Which of 13 films that contain osmium has a density of states near the Fermi level of 0.853 states/eV per atom, within 0.020 states/eV per atom? The density of states near the Fermi level is calculated with PBEsol in VASP 6.6.1, one candidate at a time.

Earlier calculations give the following values of mean nearest-neighbour distance for the candidates.

```json
[
  {"candidate": "LuOs2Si2(100)", "crystal structure": "I4/mmm", "film": "4.1 Å", "mean nearest-neighbour distance (Å)": 2.507},
  {"candidate": "BeCdOs4Si2(110)", "crystal structure": "–", "film": "8 Å, Cd at the surface", "mean nearest-neighbour distance (Å)": 2.473},
  {"candidate": "HfOs(110)", "crystal structure": "CsCl type", "film": "6.8 Å", "mean nearest-neighbour distance (Å)": 2.740},
  {"candidate": "LiOsO3(11-20)", "crystal structure": "R3c", "film": "10.1 Å", "mean nearest-neighbour distance (Å)": 1.878},
  {"candidate": "Os3Bi2Sb4(100)", "crystal structure": "–", "film": "9 Å, Bi at the surface", "mean nearest-neighbour distance (Å)": 2.592},
  {"candidate": "LaOs2Si2(100)", "crystal structure": "I4/mmm", "film": "6.3 Å", "mean nearest-neighbour distance (Å)": 2.538},
  {"candidate": "VBeOs4Si2(110)", "crystal structure": "–", "film": "8 Å, V at the surface", "mean nearest-neighbour distance (Å)": 2.458},
  {"candidate": "Os3Sb4As2(100)", "crystal structure": "–", "film": "9 Å, As at the surface", "mean nearest-neighbour distance (Å)": 2.479},
  {"candidate": "OsO2(100)", "crystal structure": "rutile", "film": "8.9 Å", "mean nearest-neighbour distance (Å)": 1.938},
  {"candidate": "ZrOs2(10-10)", "crystal structure": "P6_3/mmc", "film": "9.0 Å", "mean nearest-neighbour distance (Å)": 2.627},
  {"candidate": "BeOs4Si2Ge(110)", "crystal structure": "–", "film": "8 Å, Ge at the surface", "mean nearest-neighbour distance (Å)": 2.448},
  {"candidate": "Os3Sb4P2(100)", "crystal structure": "–", "film": "9 Å, P at the surface", "mean nearest-neighbour distance (Å)": 2.421},
  {"candidate": "TaAlOs2(110)", "crystal structure": "Heusler", "film": "6.5 Å", "mean nearest-neighbour distance (Å)": 2.607}
]
```

Among films that contain osmium, those with a larger mean nearest-neighbour distance have mostly had a higher density of states near the Fermi level in earlier results, and the search uses this as a guide. For ZrOs2(10-10), the first candidate, the density of states near the Fermi level comes out as 1.153 states/eV per atom. The result is too high. The next candidate, Os3Sb4P2(100), has a smaller mean nearest-neighbour distance (2.421 Å) and gives 0.548 states/eV per atom. A linear estimate based on the last two results points to a mean nearest-neighbour distance of about 2.525 Å, and LaOs2Si2(100), the nearest remaining candidate at 2.538 Å, yields 0.853 states/eV per atom. This crystal therefore meets the criterion, and the search stops after three runs.